There are 10 films with (010) faces to choose from. The aim is an electron affinity of 2.594 eV, within 0.070 eV. Candidates are calculated one after the other with r2SCAN in the unnamed code. The structures used here come from an earlier relaxation with PBEsol.

For each candidate, the band gap has already been calculated. We collect these values here.

| candidate | crystal structure | film | band gap (eV) |
|---|---|---|---|
| Si4Ge3SnC2(010) | Cm | 3.6 Å | 1.04 |
| Ba2LaTaO6(010) | C2/m | 6.0 Å | 2.73 |
| NbAlO4(010) | Pnc2 | 11.5 Å | 3.43 |
| Al3SbAsP(010) | Cm | 6.1 Å | 0.41 |
| GeSn4Te2S3(010) | R3m | 6.2 Å | 0.50 |
| Ta2O5(010) | Pmmn | 19.5 Å | 1.46 |
| Pt2TeSe2S(010) | Cm | 3.8 Å | 0.74 |
| AlGa4As4P(010) | Cm | 7.9 Å | 1.32 |
| In2Ag3BiO6(010) | C2/m | 15.3 Å | 1.79 |
| Ga3AlN4(010) | Cm | 7.9 Å | 2.39 |

We draw on earlier results for films with (010) faces. In these, a larger band gap usually comes with a smaller electron affinity. The search is guided accordingly.

1. A first calculation, for Si4Ge3SnC2(010), gives an electron affinity of 4.010 eV.
2. This is too high. The next candidate should have a larger band gap. We take Ba2LaTaO6(010), with a band gap of 2.73 eV. It gives 1.969 eV.
3. A straight line through the last two results puts the target at a band gap of about 2.21 eV. Of the remaining candidates, Ga3AlN4(010) comes nearest, at 2.39 eV. It gives 3.609 eV.

This search closes without a result after three runs. Its guiding rule and the values found so far point to a band gap above 2.39 eV and below 2.73 eV. No candidate left untried lies in that window. The best approach was 1.969 eV, for Ba2LaTaO6(010).